## Screening crystals of four elements for a target mean nearest-neighbour distance

Among 10 crystals of four elements, a crystal is sought whose mean nearest-neighbour distance equals 2.559 Å to within 0.030 Å. Candidates are calculated one after the other with r2SCAN in VASP 6.6.1. Prior to the search, the mean atomic mass of each candidate is known. These values are given below.

| candidate | mean atomic mass (u) |
|---|---|
| Al2GaInSb4 (P-4m2) | 90.7 |
| Ga2B3AsN4 (Imm2) | 30.3 |
| HfNb3Si2Ge2 (Pm) | 82.3 |
| CoNi2Cu3Sn2 (Pm) | 75.5 |
| LaLu3Y2O9 (Cm) | 65.7 |
| ZrTiMoN3 (Pm) | 46.2 |
| Mg2CuAuF6 (Fm-3m) | 42.3 |
| Pb4Bi2PN (Amm2) | 161.5 |
| Ge4Bi3SbTe10 (Pm) | 128.6 |
| BaSrMn2O6 (P-6m2) | 43.1 |

Earlier results for crystals of four elements show that those with a higher mean atomic mass mostly have a larger mean nearest-neighbour distance. This guides the choice of candidates. For ZrTiMoN3, the first candidate, the calculated mean nearest-neighbour distance is 2.107 Å. Since the value is too low, a candidate with a higher mean atomic mass follows, namely HfNb3Si2Ge2 with 82.3 u. The calculation gives 2.548 Å. The result matches the target of 2.559 Å, so this is the crystal that was looked for.